One at a time, 10 crystals that contain sulfur are calculated with Stillinger-Weber in LAMMPS until one gives a bulk modulus of 54 GPa within 1 GPa.

From earlier calculations, the volume per atom of every candidate is already known and is given in the following table.

```
candidate             volume per atom (Å³)
Cd5Te2Se2S (R3m)                      29.5
Zn3Cd4S7 (Imm2)                       22.6
CdS (P6_3mc)                          24.8
Hg5TeSe3S (Imm2)                      28.5
Zn2Cd2TeSeS2 (Fmm2)                   25.1
Hg4TeSeS2 (Pm)                        27.8
Hg5SeS4 (R3m)                         25.7
Zn5Cd2HgS8 (Pm)                       21.6
Zn3Cd5SeS7 (R3m)                      23.2
Cd3Hg3Te2SeS3 (P31m)                  28.2
```

Within crystals that contain sulfur, previous results link a larger volume per atom mostly to a lower bulk modulus. The next candidate is chosen with this in mind.

First in line is Zn2Cd2TeSeS2, with a bulk modulus of 66 GPa.

Since the value is too high, Hg5TeSe3S is tried next, having a larger volume per atom of 28.5 Å³. It yields 51 GPa.

From a straight line through the two latest points, the target lies near a volume per atom of 27.8 Å³. We calculate Hg4TeSeS2, at 27.8 Å³, and obtain 56 GPa.

Following a straight line through the last two results points to a volume per atom of roughly 28.1 Å³. The nearest candidate, Cd3Hg3Te2SeS3 with 28.2 Å³, gives 54 GPa.

Since this agrees with the target of 54 GPa, the search ends with this crystal.